We wish to determine the biaxial strain in its plane that brings the effective hole mass of SiP (single layer) to 1.75 mₑ, to within 0.05 mₑ. The calculations are made in VASP with LAK. The available settings are limited to -2, -1, 0, +1 and +2 %, and the answer must be sought among these.

Our starting point is +1 %, which gives 1.44 mₑ. Because the value is too low and one run gives no sense of direction, we make a second run, at -1 %. This gives 1.77 mₑ. With this result the target is met within the tolerance. In total the search required two runs. Interpolation between the runs places the exact value of 1.75 mₑ at about -0.88 %.